We seek, among 12 crystals of space group F-43m, one with a band gap of 3.90 eV (tolerance 0.20 eV). Candidates are calculated one by one with r2SCAN in GPAW 26.7.0.

For every candidate the mean atomic mass is known in advance:

```
candidate   mean atomic mass (u)
MgZnIn4O8                  48.35
InNiAgAu                  119.59
TaAlAgIr                  127.01
Li2AuGe                    70.87
NaClO4                     20.41
TiSiO4                     23.32
Li2InPd                    58.78
SrCaHfTiO6                 45.00
Li2InNi                    46.85
RbKInAgCl6                 56.00
Zn2CdPb                   112.59
Li2InPt                    80.95
```

We are guided by earlier results for crystals of space group F-43m: where the mean atomic mass is higher, the band gap is mostly smaller.

1. The first candidate is Zn2CdPb. Its band gap comes out at 0.00 eV.
2. Below target, so the next candidate has a lower mean atomic mass. This is SrCaHfTiO6, at 45.00 u, giving 3.03 eV.
3. From the last two results, a straight line places the target at about 25.59 u in mean atomic mass. We take TiSiO4 (23.32 u) and obtain 4.59 eV.

Hence the search for the target of 3.90 eV ends after three runs with no match. Both the guiding rule and the results obtained call for a mean atomic mass between 23.32 u and 45.00 u, and none of the candidates still untried meets this. The nearest was TiSiO4's value of 4.59 eV.